### Looking among crystals of space group R3m that contain oxygen for one with a given minimum direct gap

Among 10 crystals of space group R3m that contain oxygen, which one reaches a minimum direct gap of 3.125 eV, within 0.100 eV? Candidates are calculated one by one with HSE06@PBE in GPAW. Before these runs, all structures were relaxed with PBE. For all candidates, the mean atomic mass is known beforehand:

```
candidate  mean atomic mass (u)
NaNO3                      17.0
KIO3                       42.8
LiNO3                      13.8
AgNO3                      34.0
RbLuSO                     77.1
MgAl2O4                    20.3
PbZrO3                     69.3
KClO3                      24.5
KBrO3                      33.4
AlInO3                     38.0
```

For crystals of space group R3m that contain oxygen, earlier results suggest that a higher mean atomic mass usually comes with a smaller minimum direct gap, so the choice follows that trend. First up is NaNO3, which gives 4.677 eV. With the last result too high, KIO3 follows (mean atomic mass 42.8 u, which is higher), and it gives 3.539 eV. Too high. Moving to a higher mean atomic mass, the next candidate is PbZrO3 at 69.3 u, giving 4.178 eV. That moved away from the target for PbZrO3, so the rule based on mean atomic mass clearly has limits. To bring the value down, RbLuSO is next, as its mean atomic mass is higher (77.1 u). The result is 3.146 eV. With that, the search is over, since this crystal meets the target within tolerance.